Ti2NbN3 (P-3m1): finding the biaxial strain in the (0001) plane that gives the wanted mean nearest-neighbour distance

Goal: a mean nearest-neighbour distance of 2.1427 Å for Ti2NbN3 (P-3m1), within 0.0020 Å, by adjusting the biaxial strain in the (0001) plane. Calculations: PBE, VASP. I have -1.2, 0, +1.2 and +2.4 % to choose from when setting up runs, and nothing in between.

First run: 0 %, result 2.1370 Å. The result so far is too low. Since stretching a crystal usually moves its atoms apart, I moved to +2.4 %, which gives 2.1580 Å. The linear estimate from the last two points is about +0.7 %. I ran the closest available setting, +1.2 %, and got 2.1463 Å. Result of the search: no setting fits. 2.1427 Å falls between the results for the neighbouring settings 0 % and +1.2 %, outside the tolerance of both. Closest is +1.2 % (2.1463 Å). A straight line through the two results crosses the target at about +0.7 %.